### The density of states at the Fermi level of crystals that contain tungsten: a search for a wanted value

The task is to find, among 8 crystals that contain tungsten, a crystal with a density of states at the Fermi level of 0.9 states/eV per atom, within 0.1 states/eV per atom. We calculate the density of states at the Fermi level for one candidate after another, with PBEsol in GPAW 26.7.0. We take the crystal structures as relaxed earlier with PBE. For every candidate the mean atomic mass is known in advance, as listed below.

```
candidate       mean atomic mass (u)
WN (WC type)                    98.9
WSi2 (P6/mmm)                   80.0
WMoO5 (I4mm)                    51.4
VWO5 (I4mm)                     45.0
WMoN2 (Pmm2)                    77.0
VWSb2 (P-3m1)                  119.6
MnWSb2 (P-3m1)                 120.6
WSi2 (I4/mmm)                   80.0
```

The choice is guided by what earlier results show for crystals that contain tungsten. Within this group, a higher mean atomic mass mostly comes with a higher density of states at the Fermi level. We begin with WN, which gives 0.5 states/eV per atom. We are below the target, and a crystal with a higher mean atomic mass comes next: MnWSb2, at 120.6 u. Its result is 1.1 states/eV per atom. A linear estimate gives a mean atomic mass of about 113.4 u. Among the remaining candidates, VWSb2 comes closest at 119.6 u. It gives 1.0 states/eV per atom. This is close enough to the target, so we have found the crystal in question.